Among 10 crystals of space group P3m1, which reaches a band gap of 1.18 eV to within 0.03 eV? Calculations with GPAW at the PBE+D3 level, one crystal at a time, decide it. Each candidate's formation energy, from earlier calculations:

```
candidate	formation energy (eV/atom)
MgZnPI	-0.5082
InBSbAs	0.2124
MgZnSbI	-0.3064
AlGa2As3	-0.3951
AlGaTe2	-0.3668
AlGaPN	-0.3793
Be2CdHgS4	-0.6589
MgZnAsI	-0.4662
Al2BiAs	-0.1302
MgZnBiI	-0.2075
```

Earlier results show that, for crystals of space group P3m1, the band gap is mostly smaller when the formation energy is higher. This guides which candidate comes next.

The first candidate is AlGa2As3, with a band gap of 0.65 eV.

Below the target, hence Be2CdHgS4 next, whose formation energy of -0.6589 eV/atom is lower. Result: 1.19 eV.

That is within tolerance. This crystal is the one looked for, and the search ends.